The question addressed here is what pressure gives SiC (zinc blende) a mean nearest-neighbour distance of 1.8674 Å, to within 0.0010 Å. Each step is a calculation with Tersoff, carried out in LAMMPS 22 Jul 2025. The available settings are limited to 0, 2.5, 5, 7.5 and 10 GPa.

Starting at 0 GPa, the value obtained is 1.8877 Å. The current value is too high, and pressure usually brings the atoms closer together. The search therefore continued with 5 GPa, which produced 1.8743 Å.

A straight line through the last two runs reaches the target at about 7.6 GPa. The nearest available setting is 7.5 GPa, which gives 1.8680 Å. The value is accepted, being within the tolerance, and the search ends.

Each run mentioned above appears in the table that follows, listed in the order in which it was carried out.

| pressure (GPa) | mean nearest-neighbour distance (Å) |
|---|---|
| 0 | 1.8877 |
| 5 | 1.8743 |
| 7.5 | 1.8680 |